# Finding the biaxial strain in the (001) plane at which Al7CuRu8 (I4/mmm) reaches a target volume per atom

Which biaxial strain in the (001) plane gives Al7CuRu8 (I4/mmm) a volume per atom of 13.289 Å³? We accept results within 0.010 Å³. The calculations use VASP 6.6.1 with PBEsol. The available settings are 0, +0.5, +1 and +1.5 %. Runs at any other setting are not possible.

The first setting is 0 %. It gives 13.092 Å³. With the value too low, and knowing that stretching a crystal usually gives it more volume, we choose +0.5 %. This run gives 13.157 Å³. A linear estimate puts the target at about +1.52 %. We choose the nearest setting, +1.5 %. The run gives 13.291 Å³. The value matches 13.289 Å³ within the tolerance, and no further run is needed.